## Which of the crystals that contain selenium has the wanted density

Using PBEsol in VASP 6.6.1, we calculate the density of 14 crystals that contain selenium one at a time until one reaches 5.412 g/cm³, within 0.200 g/cm³. What we know beforehand is the mean atomic mass of every candidate, listed here:

```
candidate     structure  mean atomic mass (u)
Mg3CdHgSe4S          Pm                 73.39
Mg2SeS             R-3m                 39.91
Sr3SeO2           P-3m1                 62.30
MgZn3SeS3          P3m1                 49.45
Pb4SeS3            R-3m                125.49
Cd5PbTeSeS4          Cm                 92.01
Sn2Pb2TeSe2S     P4/mmm                121.18
BiSe          rock salt                143.98
Cd2TeSe          P6_3mc                107.85
Mg2Zn2Te3Se          Pm                 80.14
GaSe           P6_3/mmc                 74.35
SrCaSn2Se6        Fm-3m                 83.89
Mg8TeSeS6            Pm                 37.09
Mg8Se5S3            R3m                 42.84
```

Within crystals that contain selenium, those with a higher mean atomic mass have in earlier results mostly shown a higher density, so the mean atomic mass serves as a guide when choosing among the candidates. We start with Mg8Se5S3 and obtain a density of 2.875 g/cm³. That is too low, so the next candidate should have a higher mean atomic mass: Cd5PbTeSeS4, with 92.01 u, which gives 5.519 g/cm³. This is the crystal we were looking for, so the search ends here after two runs.